For 10 crystals that contain vanadium, the question is which one reaches a density of 8.487 g/cm³ within 0.200 g/cm³. One candidate after another is calculated with SevenNet-0, using SevenNet.

For all candidates, the mean atomic mass is known already, as listed here.

```
candidate          mean atomic mass (u)
HfVMnOs (F-43m)                   118.7
TaVCN (R3m)                        64.5
NbV5Ga2 (P-4m2)                    60.9
HfTaNbVC4 (R3m)                    68.9
VMo7N8 (P3m1)                      52.2
TiV4Si3 (I4/mcm)                   42.0
VCdAgO4 (Pnma)                     47.9
Na2NbVO6 (Fm-3m)                   28.6
VMo2N (P6_3/mmc)                   64.2
VPb2BiO6 (P4/mmm)                  77.0
```

For crystals that contain vanadium, earlier results indicate that the density is mostly higher where the mean atomic mass is higher. This trend guides the choice.

First in line is TiV4Si3. Its calculated density is 5.193 g/cm³.

A higher mean atomic mass is needed after this low result, and HfTaNbVC4, at 68.9 u, is calculated next, giving 10.354 g/cm³.

The last two results, on a straight line, point to a mean atomic mass near 59.2 u. Among the candidates not yet calculated, NbV5Ga2 (60.9 u) lies nearest and gives 7.009 g/cm³.

According to a linear estimate from the last two results, the target corresponds to a mean atomic mass of about 64.4 u. The nearest remaining candidate is TaVCN, at 64.5 u, which yields 10.557 g/cm³.

The value is above the target. Moving to a lower mean atomic mass, the search turns to VMo2N (64.2 u), which gives 8.549 g/cm³.

Since its value falls within the tolerance, this crystal is the one sought.